This section describes a search for the share of Si replaced by Ga that brings the distance to the site's neighbours of Si7Sn (P-4m2) to 2.3776 Å, within a tolerance of 0.0030 Å. All runs used r2SCAN in VASP. Only the settings 0, 3.57, 7.14 and 14.29 % are accessible in these calculations.

At 14.29 %, the first calculation yields 2.4398 Å.

Because the first run was made at an extreme setting and its value came out too high, the search can move in one direction only. With 3.57 %, the result is 2.4023 Å.

Moving in the same direction, but further, to 0 %, gives 2.3792 Å.

That result lies within the tolerance, so the search stops after three runs.